Locating a chosen work function among films with (001) faces

Among 14 films with (001) faces, we seek one with a work function of 5.89 eV within 0.06 eV. The calculations use PBEsol as implemented in GPAW, one candidate at a time.

For each candidate, the mean nearest-neighbour distance is known from previous calculations. These values are shown below.

| candidate | crystal structure | film | mean nearest-neighbour distance (Å) |
|---|---|---|---|
| CaLaBi4(001) | – | 9 Å, La at the surface | 3.125 |
| IrSi(001) | Pnma | 6.3 Å | 2.376 |
| Ta3Si5Ge(001) | C2 | 19.8 Å | 2.573 |
| Li2AgSn2(001) | I4_1/amd | 9.9 Å | 2.734 |
| HfTa2C3(001) | I4/mmm | 13.5 Å | 2.190 |
| CdSe(001) | rock salt | 14.2 Å | 2.764 |
| ScB12(001) | Fm-3m | 3.7 Å | 1.732 |
| Ni2Cu3(001) | Immm | 18.6 Å | 2.462 |
| Sn(001) | I4_1/amd | 11.1 Å | 2.957 |
| BaCaBi4(001) | – | 9 Å, Ba at the surface | 3.150 |
| Ti3Nb2Ge10(001) | – | 11 Å, Nb at the surface | 2.618 |
| Al2Cu(001) | P2/m | 19.6 Å | 2.610 |
| FeNi(001) | Pmma | 8.6 Å | 2.432 |
| TiSi(001) | Pnma | 9.9 Å | 2.452 |

Among films with (001) faces, those with a larger mean nearest-neighbour distance mostly have a smaller work function, according to earlier results. The search uses this trend.

The search begins with Ta3Si5Ge(001). Its work function is 4.29 eV. The result is too low. We therefore pick a crystal with a smaller mean nearest-neighbour distance: ScB12(001), at 1.732 Å. It gives 5.91 eV. It matches 5.89 eV within the tolerance. The search ends after two runs.